## The pressure at which YPtSb (half-Heusler) reaches the minimum direct gap I was after

For YPtSb (half-Heusler), I searched for the pressure that sets its minimum direct gap to 0.494 eV, within 0.007 eV, using PBEsol in VASP. The settings available to me were limited to 0, 0.5, 1, 1.5 and 2 GPa.

I started at 0 GPa and got 0.357 eV. Because I had started at an extreme setting and fallen short, there was only one direction left to go. I moved to 0.5 GPa and obtained 0.392 eV. Drawing a straight line through the last two results, I expect the target near 1.96 GPa. I ran the closest available setting, 2 GPa, and got 0.495 eV. This falls within the tolerance, and I stopped there.